Calculations with PET-MAD-S 1.6 in UPET are used to find the biaxial strain in the (0001) plane for which LaAlO3 (R-3c) attains a density of 6.57 g/cm³, to within 0.02 g/cm³. The settings considered here are restricted to -1, 0, +1 and +2 %.

An initial run is made at +1 % and results in 6.47 g/cm³.

It is known that stretching a crystal usually lowers its density. With the current value too low, the calculation was therefore repeated at −1 %, which yielded 6.68 g/cm³.

From a straight line through the two most recent results, the target is expected at about 0.0 %. The run is made at 0 %, the nearest available setting, and gives 6.58 g/cm³.

The target is thus reached within the tolerance, and the search was completed after three runs.